Searching crystals that contain aluminium for a target estimated Vickers hardness

Among 8 crystals that contain aluminium, we look for an estimated Vickers hardness of 5.32 GPa, with a tolerance of 0.07 GPa. The estimated Vickers hardness is calculated with r2SCAN+D3(BJ) in VASP, one crystal after another. For each candidate the formation energy is already known from earlier calculations:

| candidate | structure | formation energy (eV/atom) |
|---|---|---|
| Al4As3P | P-43m | −0.6294 |
| Al3GaSb2P2 | P-4m2 | −0.3981 |
| AlSb | zinc blende | −0.2161 |
| Al4PN3 | P-43m | −1.1686 |
| Al4Sb3As | P-43m | −0.2853 |
| Al4Sb3P | P-43m | −0.2914 |
| Al2SbAs | P-4m2 | −0.3686 |
| Al4SbAs3 | P-43m | −0.4734 |

In earlier results for crystals that contain aluminium, a higher formation energy usually came with a lower estimated Vickers hardness. The search makes use of this.

1. The search begins with Al4SbAs3. Its calculated estimated Vickers hardness is 6.27 GPa.
2. Too high, so we pick a higher formation energy. For Al3GaSb2P2, with −0.3981 eV/atom, we get 6.16 GPa.
3. The result is above the target. Next is Al4Sb3P, with a higher formation energy of −0.2914 eV/atom, which gives 5.50 GPa.
4. A straight line through the last two points reaches the target at a formation energy near −0.2623 eV/atom. The best match left is Al4Sb3As, with a formation energy of −0.2853 eV/atom, which gives 5.30 GPa.

This crystal meets the target of 5.32 GPa, so the search stops after four runs.